# Search over pressure for the target maximum zone-centre phonon frequency without LO shift of Li6Br3N (Fm-3m)

The goal is the pressure that brings the maximum zone-centre phonon frequency without LO shift of Li6Br3N (Fm-3m) to 843.23 cm⁻¹, with a tolerance of 10.00 cm⁻¹. The runs use PBEsol in Quantum ESPRESSO 7.5. We can run calculations only at 0, 4, 8, 12 and 16 GPa.

Starting at 4 GPa, the calculation gives 720.37 cm⁻¹.

The first result falls short of the target, but one point does not fix the direction. A run at 12 GPa gives 838.12 cm⁻¹. With the result inside the tolerance around the target of 843.23 cm⁻¹, the search finishes after two runs.